This search looks for the biaxial strain in the (001) plane at which FeCo2Pd (I4/mmm) has a volume per atom of 11.56 Å³, within 0.02 Å³. Each run uses PBEsol in SIESTA. Runs are available only at -2.4, -1.2, 0, +1.2 and +2.4 %.

The search starts at 0 %. The result is 11.80 Å³. So far the result is too high. Because stretching a crystal usually gives it more volume, the search moved to −1.2 %. That run gave 11.69 Å³. A straight line through the last two results meets the target near −2.6 %. The run at −2.4 % gives 11.56 Å³. No further runs are needed. The tolerance is met.